Using TASK in GPAW, we will calculate the minimum direct gap of 11 crystals of space group P3m1 one by one until we find one at 1.516 eV, allowing a deviation of 0.080 eV. One detail to keep in mind is that the crystal structures were relaxed with PBEsol before these calculations were made.

The mean atomic mass of each candidate is already known, as listed in the table below.

\begin{tabular}{lr}
\hline
candidate & mean atomic mass (u) \\
\hline
MgZn2Te3 & 89.64 \\
Cd2TeSe & 107.85 \\
Be2Cd2TeSe3 & 75.92 \\
Cd6Te2SeS3 & 92.07 \\
Al7InN8 & 25.98 \\
Si5Ge & 35.51 \\
Zn2TeSe & 84.33 \\
Al2GaAs2P & 50.75 \\
AlGa5N6 & 38.30 \\
Hg2SeS & 128.05 \\
SiGe3 & 61.49 \\
\hline
\end{tabular}

Earlier results for crystals of space group P3m1 show that those with a higher mean atomic mass mostly have a smaller minimum direct gap. We can use this to guide the choice.

The first candidate is MgZn2Te3, and its minimum direct gap comes out as 2.781 eV.

Because the result is too high, we choose Cd2TeSe, whose mean atomic mass of 107.85 u is higher. Its result is 1.520 eV.

That value is close enough to the target of 1.516 eV, and this crystal is the one the search was after. It took two runs.